For CaVO3 (cubic perovskite), the pressure is sought at which a volume per atom of 10.56 Å³ is obtained, with a tolerance of 0.03 Å³. All runs were carried out with PBE in VASP 6.6.1. The settings accessible to the calculations are restricted to 0, 3, 6, 9 and 12 GPa.

At 0 GPa, a value of 11.01 Å³ is obtained. The last value was found to be too high. This points to the side of 6 GPa, because pressure lowers the volume per atom, and a value of 10.68 Å³ was obtained with that setting.

The straight line through the two latest values crosses the target at roughly 8.2 GPa. Accordingly, 9 GPa is chosen as the nearest available setting, and 10.54 Å³ is obtained. The result therefore agrees with the target of 10.56 Å³ within the tolerance, so no further runs were made. In total, three runs were required.